Which of 9 crystals of space group P-3m1 has a formation energy of -0.46 eV/atom, within 0.08 eV/atom? I calculated the formation energy with PBE in VASP 6.6.1, one candidate at a time.

I started from earlier calculations, which provide the mean nearest-neighbour distance of every candidate, as listed below.

```
candidate    mean nearest-neighbour distance (Å)
Mn2Pd                                      2.693
MgZn2Br6                                   2.305
Sc2GaInSe6                                 2.671
ZrHfRuN3                                   2.200
LaScAl2O6                                  1.947
Fe3Co2Ni                                   2.454
Al3NiRu2                                   2.541
Sc5TiN6                                    2.217
Ni3CuAu2Sn6                                2.630
```

Among crystals of space group P-3m1, earlier results suggest that a larger mean nearest-neighbour distance mostly goes with a higher formation energy. That gave me a way to choose.

The search opens with LaScAl2O6, whose formation energy turns out to be -3.11 eV/atom.

The value is too low, so the next candidate has a larger mean nearest-neighbour distance: Mn2Pd, at 2.693 Å, giving 0.16 eV/atom.

A straight line through the last two results puts the target at a mean nearest-neighbour distance of about 2.552 Å. Of the remaining candidates, Al3NiRu2 comes nearest (2.541 Å), and it gives -0.71 eV/atom.

Fitting a straight line to the last two results suggests a mean nearest-neighbour distance of about 2.585 Å. The nearest remaining candidate, Ni3CuAu2Sn6 with 2.630 Å, gives -0.20 eV/atom.

After four runs, the search ends without a match. Going by the results so far and the rule I used to steer the search, the crystal I was after should have a mean nearest-neighbour distance between 2.541 Å and 2.630 Å. Yet none of the candidates I had not tried falls in that range. The closest I came was Al3NiRu2, at -0.71 eV/atom.